### Matching a required Fermi velocity among crystals of space group P-3m1

Which of 11 crystals of space group P-3m1 reaches a Fermi velocity of 7.45 ×10⁵ m/s, within 0.20 ×10⁵ m/s? Candidates are calculated one after another with r2SCAN in VASP. Crystal structures were relaxed beforehand with PBE.

The table gives the known mean atomic mass of every candidate.

| candidate | mean atomic mass (u) |
|---|---|
| NiAuSb2 | 125 |
| HfWN2 | 98 |
| CoPd | 83 |
| CrFeAs2 | 64 |
| VMoN2 | 44 |
| SiSn | 73 |
| NiAgSb2 | 103 |
| InTe2 | 123 |
| TiMnP2 | 41 |
| PdPtSn2 | 135 |
| CuPtSn2 | 124 |

The choice is guided by earlier results for crystals of space group P-3m1: where the mean atomic mass is higher, the Fermi velocity is mostly higher as well.

1. The search starts with CoPd: Fermi velocity is 3.95 ×10⁵ m/s.
2. The value is too low. PdPtSn2, whose mean atomic mass is higher at 135 u, gives 9.07 ×10⁵ m/s.
3. Linear estimate: mean atomic mass near 119 u. The nearest remaining candidate, InTe2 at 123 u, gives 7.58 ×10⁵ m/s.

The target is met within the tolerance, and this crystal ends the search.